Which of 10 crystals that contain palladium has an elastic constant C33 of 448.37 GPa, within 8.00 GPa? The elastic constant C33 is calculated with PET-OMat-S in UPET, one candidate at a time. Each candidate's volume per atom is known from earlier calculations and appears in the following table.

| candidate | structure | volume per atom (Å³) |
|---|---|---|
| CuPdO2 | R-3m | 11.43 |
| Co3Pd2 | P-3m1 | 12.82 |
| Co2NiPdAs2 | P-62m | 13.15 |
| FeCo2Pd4 | R-3m | 13.81 |
| In4NiPd | P4/mmm | 21.35 |
| ZnAl4Pd | I422 | 16.26 |
| ZrPdSi2 | P4/mmm | 15.85 |
| Ni4PdPt | R-3m | 13.37 |
| Fe4CoPd5 | P4/mmm | 13.69 |
| CoPd2RuSi8 | R-3m | 15.03 |

For crystals that contain palladium, earlier results show that the elastic constant C33 is mostly lower when the volume per atom is larger, so the next candidate is chosen with that in mind.

The first candidate is FeCo2Pd4, and its elastic constant C33 comes out as 301.61 GPa. That lies below the target. Choosing a smaller volume per atom leads to CuPdO2, at 11.43 Å³, which gives 448.38 GPa. Its result matches the target of 448.37 GPa within the tolerance, and the search stops after two runs.